You want to know which of 14 crystals of space group P-43m that contain nitrogen comes to a band gap of 0.8 eV, give or take 0.1 eV. I work through them one at a time with PBE in GPAW 26.7.0. From earlier calculations, the candidates have the following values of volume per atom.

| candidate | volume per atom (Å³) |
|---|---|
| Y3AlN4 | 16.2 |
| In4As3N | 25.5 |
| In4P3N | 23.4 |
| Ga4AsN3 | 14.7 |
| InB3N4 | 8.1 |
| In4Sb3N | 30.0 |
| AlB3N4 | 7.1 |
| Al3InN4 | 11.9 |
| B4AsN3 | 7.8 |
| Al4AsN3 | 13.4 |
| Fe4N | 11.4 |
| GaAl3N4 | 11.1 |
| Sc3InN4 | 14.9 |
| AlIn3N4 | 14.5 |

The choice follows a trend from earlier results for crystals of space group P-43m that contain nitrogen: a larger volume per atom mostly comes with a smaller band gap.

AlB3N4 goes first, at 3.6 eV. That is too high, so I take a crystal with a larger volume per atom next: In4P3N, whose volume per atom is 23.4 Å³. It gives 0.0 eV. The result falls short, so a crystal with a smaller volume per atom comes next. For Y3AlN4 (16.2 Å³) I get 0.7 eV. It falls within the tolerance, so this crystal is the one, found after three runs.